Goal: the pressure where NbP (I4_1md)'s volume per atom comes to 15.111 Å³, within 0.020 Å³. Calculations are done with PBEsol in VASP. We can run the calculation at 0, 2, 4 and 6 GPa only.

The calculation at 0 GPa comes first. It gives 15.535 Å³. The value so far is too high. We know that pressure lowers the volume per atom. So the next setting is 4 GPa. It gives 15.243 Å³.

A straight line through the last two runs reaches the target at about 5.8 GPa. The nearest available setting is 6 GPa. It gives 15.107 Å³. This meets the target 15.111 Å³. No further runs are needed.